## Target mean nearest-neighbour distance for LaY (P3m1): search over shear strain between [1-100] and [11-20]

At which shear strain between [1-100] and [11-20] does the mean nearest-neighbour distance of LaY (P3m1) come to 3.594 Å, within 0.001 Å? Calculations with MACE-MPA-0 in MACE are used to answer this. Runs can be performed at 0, +0.75, +1.5 and +2.25 %, and at no other setting.

A first calculation at 0 % gives 3.597 Å. The first run used the extreme setting at one end of the available range, and its value was already too high. Only settings on one side of it could therefore bring the value down, and the next run used +1.5 %, which gave 3.591 Å.

Linear estimation from the last two runs places the target near +0.75 %. The closest available setting, +0.75 %, gives 3.594 Å. The deviation from the target is within the tolerance. The search therefore ends.